**How biaxial strain in the (001) plane controls the in-plane stress of KMnP (P4/nmm)**

We look for the biaxial strain in the (001) plane that gives KMnP (P4/nmm) an in-plane stress of 0.539 GPa, to within 0.100 GPa. Each run is a PET-OMat-S calculation in UPET 0.3.1. For this search, the available settings are -3, -1.5, +1.5 and +3 %. Values in between cannot be calculated.

The search begins at -3 %, with a result of -1.589 GPa. Our value is too low. Because more stretching needs more tensile stress, the search moves toward -1.5 %. That run gives -0.824 GPa.

By a straight line through the last two points, the target lies at about +1.2 %. The run at +1.5 %, the nearest setting, gives 0.598 GPa. Close enough. The target of 0.539 GPa is reached, and the search ends after three runs.